We seek the share of B replaced by Ga at which Ru2B3 (P6_3/mmc) has a lattice parameter a of 2.96 Å, within 0.01 Å. The answer comes from r2SCAN calculations in the unnamed plane-wave code. The available settings are 0, 2.38, 4.17 and 16.67 %. No others can be used.

The first run, at 0 %, gives 2.91 Å. The search started from an extreme setting. That run gave a value that was too low. All remaining settings therefore lie on one side. The next choice was 2.38 %, which gave 2.93 Å.

The last two runs suggest, on a straight line, about 5.9 %. So the next run is at 4.17 %, the nearest setting. It gives 2.94 Å. This moved toward the target, but not far enough. We go further, to 16.67 %. The result is 2.96 Å. This is close enough to the target of 2.96 Å. The search stops here.